Which of the 11 crystals that contain barium reaches a longitudinal speed of sound of 6.8 km/s, within 0.1 km/s, follows from calculations with MACE-MPA-0+D3(BJ) in MACE, run for one candidate at a time. Earlier calculations provide the volume per atom of every candidate. The table shows these values.

| candidate | structure | volume per atom (Å³) |
|---|---|---|
| BaHfAs2O8 | P-3m1 | 16.5 |
| BaHfP2O8 | P-3m1 | 15.2 |
| BaSr2Hf3O9 | P4/mmm | 14.2 |
| BaSrTiSnO6 | I-4 | 13.1 |
| BaSrZrPdO6 | F-43m | 13.7 |
| Ba2ZrPbO6 | Fm-3m | 15.6 |
| BaTiSO2 | P4/mmm | 16.0 |
| BaSrHf2O6 | Cmcm | 14.2 |
| Ba2SrTi3O9 | Cm | 12.8 |
| Ba2SrTi3O9 | P-3m1 | 12.6 |
| BaZrO3 | cubic perovskite | 15.2 |

In earlier results for crystals that contain barium, the longitudinal speed of sound is mostly lower when the volume per atom is larger. The candidates are chosen with this in mind. A calculation for BaTiSO2, the first candidate, gives a longitudinal speed of sound of 6.4 km/s. The result falls short of the target. The search moves to a smaller volume per atom and takes BaZrO3 (15.2 Å³), which gives 6.7 km/s. With this match, the search concludes after two runs.